Sought here is the biaxial strain in the (001) plane that gives Al2Ni2CuAg (Amm2) a volume per atom of 15.695 Å³ within 0.040 Å³. The values come from PBEsol in GPAW 26.7.0. Runs are possible only at 0, +1.2, +2.4 and +3.6 %.

With 0 % as the starting point, the value is 14.923 Å³. The value so far is too low. Since stretching a crystal usually gives it more volume, the next run moves to +2.4 %, which gives 15.451 Å³. From the last two results, a straight line suggests roughly +3.5 %. The nearest choice is +3.6 %, which gives 15.709 Å³. The target of 15.695 Å³ is met within the tolerance, and the search is complete after three runs.